Search over strain along the line at right angles to a shortest lattice vector under uniaxial stress for Sb2S2O (single layer). Goal: band gap 1.925 eV ± 0.009 eV. Each run uses PBEsol in Quantum ESPRESSO 7.5. The available settings are limited to 0, +1.2, +2.4 and +4.8 %.

First run, at 0 %: 1.808 eV. The first run used the setting at one end of the range, and its value came out too low. That leaves only the settings on one side, so +2.4 % is tried next. It gives 1.928 eV. This meets the target of 1.925 eV within tolerance, so no further runs are needed. By interpolation, the value 1.925 eV is reached at about +2.34 %.